The question is at which biaxial strain in the (0001) plane the volume per atom of Pt3Te4 (R-3m) reaches 23.186 Å³, within 0.020 Å³. Calculations with LDA in SIESTA 5.4.2 answer it. Calculations are available only at -0.8, 0, +0.8 and +1.6 %, so the answer must be chosen from these settings.

At 0 %, the starting point, the result is 22.944 Å³. It is known that stretching a crystal usually gives it more volume. The present value is too low, so the search moves to +0.8 % and obtains 23.057 Å³.

A linear estimate from the last two results puts the target at about +1.71 %, so the run is made at +1.6 %, the closest setting available, and gives 23.177 Å³. This meets the target of 23.186 Å³ within the tolerance, and no further runs are needed.

The table below lists all runs described above, in the order in which they were performed.

```
strain (%)  volume per atom (Å³)
0                         22.944
0.8                       23.057
1.6                       23.177
```